Among 9 crystals that contain lanthanum, one with a minimum direct gap of 1.788 eV within 0.200 eV is sought. The calculations use PBEsol in the unnamed code, one candidate at a time. Each candidate's formation energy, taken from earlier calculations, appears in the following table.

```
candidate,formation energy (eV/atom)
LaAlO3 (R-3c),-3.4021
La2ScAlO6 (C2/m),-3.4874
LaCu2BiSe2O2 (P4mm),-1.3572
LaN (P6_3/mmc),-1.3133
La3NbO7 (Cmcm),-3.3590
La2ScGaO6 (C2/m),-3.1823
La2ScInO6 (C2/m),-3.0667
La2ScInO6 (P2_1/c),-3.0869
La2ZrPbO6 (R32),-2.6792
```

Guiding the choice is a rule from earlier results for crystals that contain lanthanum: as formation energy rises, minimum direct gap mostly falls.

Starting with LaCu2BiSe2O2, the calculation gives 0.305 eV. The value lies below the target. A candidate with a lower formation energy is needed. La2ZrPbO6, at −2.6792 eV/atom, gives 1.779 eV. This crystal is the one that was looked for, and the search ends here.